I tried to identify which of 12 crystals that contain indium has a band gap matching 1.3 eV within 0.1 eV. For this I ran MS2 calculations in VASP, one candidate at a time. The crystal structures used here had already been relaxed with PBEsol.

Before calculating anything, I listed the known mean atomic mass of every candidate.

```
candidate	structure	mean atomic mass (u)
GaInN2	P3m1	53.1
InHgO	P4/mmm	110.5
AlGaIn2N4	P3m1	47.8
InAg3O2	Cmce	78.4
AlIn2Sb3	I-4m2	103.7
Al3InB2N6	P1	25.1
InGaZnO4	R3m	44.8
GaInS3	R32	56.1
GaInTeSe	Cm	97.8
Y2GaInO6	P-6m2	45.8
In3SbAsP	P3m1	95.4
YIn3N4	Pmmm	61.2
```

Earlier results for crystals that contain indium show that those with a higher mean atomic mass mostly have a smaller band gap. I used this to guide my choice. My first calculation was for AlGaIn2N4, with a result of 0.5 eV. This was too low, so I chose a crystal with a lower mean atomic mass next: InGaZnO4, whose mean atomic mass is 44.8 u. It gave 1.3 eV. I took this crystal as the answer, having made two runs.